The task is to find the share of P replaced by Si at which B6AsP5 (Cm) has a maximum gap near the Fermi level of 1.73 eV, within 0.02 eV, using GFN1-xTB calculations in tblite 0.8.0. Runs are possible at 0, 6.67, 10 and 20 %, and at no other settings.

To begin with, a calculation at 20 % yields 1.43 eV. With the first run at a limit of the range and its value too low, the remaining candidates all lie on one side. Trying 10 % next gives 1.74 eV. Close enough: the search is complete. Strictly, interpolation between the runs suggests 1.73 eV is hit at about 10.32 %.